**Strain along [110] under uniaxial stress needed for Pb2TeSe (P4/mmm) to reach a target density**

The task was to find the strain along [110] under uniaxial stress at which the density of Pb2TeSe (P4/mmm) reached 7.66 g/cm³, within 0.01 g/cm³. This was determined with PBE calculations in CP2K. No runs could be made outside the settings -0.75, 0, +0.75 and +1.5 %.

At +0.75 %, the initial run yielded 7.71 g/cm³.

It was known that stretching a crystal usually lowers its density. As the current value was too high, the search moved to +1.5 %, which gave 7.66 g/cm³.

The result met the target of 7.66 g/cm³ within the tolerance, so no further runs were made.